Using r2SCAN in the unnamed plane-wave code, we calculate the density of states near the Fermi level of 12 films that contain barium one by one until a value of 0.602 states/eV per atom, within 0.020 states/eV per atom, is found. The table below lists the mean nearest-neighbour distance of each candidate, as known from earlier calculations.

| candidate | crystal structure | film | mean nearest-neighbour distance (Å) |
|---|---|---|---|
| BaAl4(100) | I4/mmm | 6.8 Å | 2.864 |
| Ba6Ca4Pd5O15(100) | – | 10 Å, Ca at the surface | 2.189 |
| BaZnGaPt(11-20) | R3m | 8.8 Å | 2.697 |
| BaMg2Ge2(100) | I4/mmm | 6.9 Å | 2.805 |
| BaPdSiGe2(100) | I4mm | 9.0 Å | 2.679 |
| BaCu(10-10) | P6_3/mmc | 7.7 Å | 2.802 |
| Ba3Al2Si2(010) | – | 10 Å, Ba at the surface | 2.881 |
| BaCu4As2(10-10) | R-3m | 3.6 Å | 2.460 |
| Ba3Ni3Cl4F14(11-20) | – | 11 Å, Cl at the surface | 2.021 |
| BaAg2Ge2(100) | I4/mmm | 4.6 Å | 2.695 |
| BaCuAgGe2(100) | – | 9 Å, Cu at the surface | 2.667 |
| BaMgAgGe2(100) | I-4m2 | 9.0 Å | 2.763 |

Earlier results for films that contain barium show that those with a larger mean nearest-neighbour distance mostly have a higher density of states near the Fermi level. We use this to guide the choice among the candidates.

1. Starting with BaCuAgGe2(100), we obtain a density of states near the Fermi level of 0.430 states/eV per atom.
2. To raise the value, the next candidate is Ba3Al2Si2(010), with a larger mean nearest-neighbour distance, namely 2.881 Å. Its result is 0.638 states/eV per atom.
3. A linear estimate based on the last two points places the target at a mean nearest-neighbour distance of roughly 2.844 Å. We therefore calculate BaAl4(100), whose mean nearest-neighbour distance of 2.864 Å is closest, and obtain 0.602 states/eV per atom.

Since the result falls within the tolerance, the search ends with this crystal.